Among 8 crystals of two elements, one with a band gap of 1.80 eV is sought. The tolerance is 0.20 eV. Candidates are calculated one after the other with LDA+U in VASP 6.6.1.

Earlier calculations give the mean nearest-neighbour distance of each candidate. The table lists them.

```
candidate   structure  mean nearest-neighbour distance (Å)
FeSe2            Pnnm                                2.334
HfO2         P4_2/mnm                                2.060
TiO2           P3_121                                1.823
TiO2         fluorite                                2.076
SiO2         P4_2/mnm                                1.760
MoO2         P4_2/mnm                                1.979
GdAs        rock salt                                2.885
ScIn3      Cu3Au type                                3.110
```

Earlier results cover crystals of two elements. In them, a smaller band gap usually accompanies a larger mean nearest-neighbour distance. That trend guides which candidate comes next.

1. The first candidate is SiO2. Its band gap comes out at 5.67 eV.
2. Too high. The next pick is GdAs, whose mean nearest-neighbour distance is larger, at 2.885 Å. The result is 0.00 eV.
3. The value falls short. A smaller mean nearest-neighbour distance should help. TiO2 (fluorite) has 2.076 Å and gives 1.81 eV.

The match is found. The search ends here, after three runs.